Calculations with PW91 in VASP 6.6.1 determine which pressure brings the effective hole mass of Li5BrCl4 (I4/mmm) to 0.747 mₑ, within 0.010 mₑ. For this search, runs are limited to 0, 4, 8, 12 and 16 GPa.

Starting point: 0 GPa, with a result of 1.020 mₑ. The first run used the outermost setting and gave a value that is too high. Only settings on one side remain, so the next run uses 8 GPa. It gives 0.843 mₑ. The last two runs define a straight line that meets the target at about 12.3 GPa. At 12 GPa, the nearest setting available, the result is 0.794 mₑ. A straight line through the last two runs reaches the target at about 15.8 GPa. The nearest available setting is 16 GPa, which gives 0.752 mₑ. That lies within the tolerance, so no further run is needed. Total: four runs.